**Worked exercise: finding the biaxial strain in its plane that gives Pt3Te2 (single layer) a chosen maximum zone-centre phonon frequency without LO shift**

Exercise: find the biaxial strain in its plane for which the maximum zone-centre phonon frequency without LO shift of Pt3Te2 (single layer) equals 205.08 cm⁻¹ to within 1.00 cm⁻¹. We use PBE, as implemented in GPAW. Runs are possible only at the settings -2, -1, 0, +1 and +2 %.

We begin at 0 %. The result is 193.60 cm⁻¹. This is too low. One run alone does not tell us which way to go, so we try +1 %. It gives 199.23 cm⁻¹.

The linear estimate is +2.0 %. Of the available settings, +2 % is nearest. It yields 204.57 cm⁻¹. The tolerance is met. The search took three runs.